The aim was to find the strain along [100] under uniaxial stress at which the Fermi velocity of ZnPd (P4/mmm) reached 10.260 ×10⁵ m/s, within 0.080 ×10⁵ m/s. This was done with PBE calculations in GPAW. Only the settings -2, -1, 0, +1 and +2 % were available for the runs.

Starting at +1 %, the first result was 10.061 ×10⁵ m/s. The value lay below the target, but one run did not indicate the direction of change. A second run at −1 % gave 10.665 ×10⁵ m/s. Drawing a straight line through the last two results placed the target near +0.3 %. The closest setting available was 0 %, and it gave 10.477 ×10⁵ m/s. The target of 10.260 ×10⁵ m/s lay between the results for 0 % and +1 %, which were neighbouring settings, but neither result was within the tolerance. The closer of the two was +1 %, with 10.061 ×10⁵ m/s. A straight line between the two results reached the target at about +0.5 %.